Picking out one of the crystals that contain sulfur by its elastic constant C33

Here 11 crystals that contain sulfur are screened for an elastic constant C33 of 409.2 GPa, with a tolerance of 7.0 GPa, by calculating one candidate after the other with PET-MAD-S 1.6 in UPET.

Earlier calculations already give the mean nearest-neighbour distance for every candidate, as listed here:

```
candidate   structure  mean nearest-neighbour distance (Å)
AlCdS2F        P4/mmm                                2.264
TeSO6             R-3                                1.700
Sn2SeS           R-3m                                2.946
CdPbS2           R-3m                                2.806
YCuS2           I-42d                                2.411
CaWS4          I4_1/a                                2.325
Pb5Te2S3         R-3m                                3.062
Be2Cd3Se4S      I-4m2                                2.433
ZrSnS4          P-4m2                                2.504
Zn5CdTe5S        P3m1                                2.589
MgCu7Se2S6       P3m1                                2.266
```

For crystals that contain sulfur, earlier results show that the elastic constant C33 is mostly lower where the mean nearest-neighbour distance is larger, so the search follows that trend.

1. For the first candidate, MgCu7Se2S6, the calculated elastic constant C33 is 121.8 GPa.
2. That is too low, so the next candidate should have a mean nearest-neighbour distance that is smaller: TeSO6, with 1.700 Å. It gives 412.2 GPa.

This is the one we were after, which ends the search after two runs.